### Which of the crystals of space group R3 has the wanted band gap

The target was a band gap of 4.33 eV, within 0.20 eV. The candidates were 15 crystals of space group R3. I calculated one at a time, with HSE06 in the unnamed code. All crystal structures come from an earlier relaxation with PBEsol.

The mean atomic mass is already known for every candidate. Here it is:

```
candidate   mean atomic mass (u)
LiMn2FeO6                     27
Mg2CdHg3O6                    72
SrZnSn2O6                     49
SrSnSb                       109
GaFe2BiO6                     49
MgHfAl2O6                     35
MgZnSn2O6                     42
SrSiSb                        79
SrGaSb                        93
ZnCdSn2O6                     51
SrGeSb                        94
Ti2CoNiO6                     31
Mn4SiGe3                      58
Li2TaNbO6                     38
Ni3SeO6                       35
```

Earlier results help here. For crystals of space group R3, those with a higher mean atomic mass mostly show a smaller band gap. So the mean atomic mass guides the search.

First up was SrZnSn2O6. The result was 3.38 eV. Too low. Next was Li2TaNbO6, with a lower mean atomic mass of 38 u. The result was 5.06 eV. A straight line through the last two results puts the target at a mean atomic mass of about 43 u. Of those left, MgZnSn2O6 comes nearest, at 42 u. It gave 3.78 eV. The search came up empty after three runs. For a target of 4.33 eV, the results and the search rule say the mean atomic mass should lie between 38 u and 42 u. No untried candidate does. MgZnSn2O6 was the closest, at 3.78 eV.